Among 12 crystals of space group P-3m1 that contain nitrogen, I looked for one with a longitudinal speed of sound of 8.2 km/s, within 0.1 km/s. I calculated the longitudinal speed of sound with PET-OMat-S in UPET, one candidate at a time.

Earlier calculations give the mean nearest-neighbour distance for all candidates. I list them below.

<table>
<tr><th>candidate</th><th>mean nearest-neighbour distance (Å)</th></tr>
<tr><td>HfTiNbN3</td><td>2.1891</td></tr>
<tr><td>Ti4V2CN</td><td>2.2777</td></tr>
<tr><td>Hf2CrN3</td><td>2.1768</td></tr>
<tr><td>CrMo3N4</td><td>2.1306</td></tr>
<tr><td>ScTiN2</td><td>2.1758</td></tr>
<tr><td>TiMoN2</td><td>2.1480</td></tr>
<tr><td>Sc2InN3</td><td>2.2738</td></tr>
<tr><td>ZrMoN2</td><td>2.2269</td></tr>
<tr><td>Zr3CN2</td><td>2.3004</td></tr>
<tr><td>ScIn2N3</td><td>2.3091</td></tr>
<tr><td>ZrTi2WN4</td><td>2.1743</td></tr>
<tr><td>TiNb2CN2</td><td>2.1735</td></tr>
</table>

For crystals of space group P-3m1 that contain nitrogen, the earlier data suggest a pattern: the mean nearest-neighbour distance and the longitudinal speed of sound mostly move in opposite directions. So when I needed a lower longitudinal speed of sound, I looked at candidates with a larger mean nearest-neighbour distance.

For the first candidate, Sc2InN3, I obtained 7.6 km/s.

That is too low, so I moved to a crystal with a smaller mean nearest-neighbour distance: ZrMoN2, at 2.2269 Å. It gave 7.6 km/s.

The result was below the target, so the next run was HfTiNbN3, with its smaller mean nearest-neighbour distance of 2.1891 Å. It gave 6.9 km/s.

With HfTiNbN3 the value moved away from the target, which the rule of thumb did not predict. The mean nearest-neighbour distance is not the whole story, and I continued. Since the result was too low, the next candidate needed a smaller mean nearest-neighbour distance. I chose CrMo3N4, with 2.1306 Å, and got 8.1 km/s.

Since this result is within the tolerance, I stopped here. This is the crystal the search was for.